Take 8 crystals that contain rubidium. We look for a mean nearest-neighbour distance of 2.144 Å, with a tolerance of 0.040 Å. We calculate one crystal after another with PET-OMat-S in UPET 0.3.1. For each candidate, the mean atomic mass is already known. Here it is:

| candidate | structure | mean atomic mass (u) |
|---|---|---|
| CsRbBr8 | Pc | 85.76 |
| RbSr3AsSe2 | P4/mmm | 83.03 |
| RbOs2O6 | Fd-3m | 62.44 |
| Rb3VSe4 | I-42m | 77.90 |
| RbYBr2Cl2 | R3m | 67.51 |
| Rb2MgZnH6 | Fm-3m | 26.67 |
| RbCdBr3 | cubic perovskite | 87.52 |
| Rb2MoCl6 | Fm-3m | 53.29 |

Among crystals that contain rubidium, earlier results link the two properties. A higher mean atomic mass mostly comes with a larger mean nearest-neighbour distance. That guides the next choice.

The search begins with RbCdBr3. Its mean nearest-neighbour distance is 3.023 Å.

The value is above the target. Next comes a crystal with a lower mean atomic mass: Rb2MgZnH6, at 26.67 u. Its result is 2.145 Å.

That result falls inside the tolerance. The search ends here with this crystal, after two runs.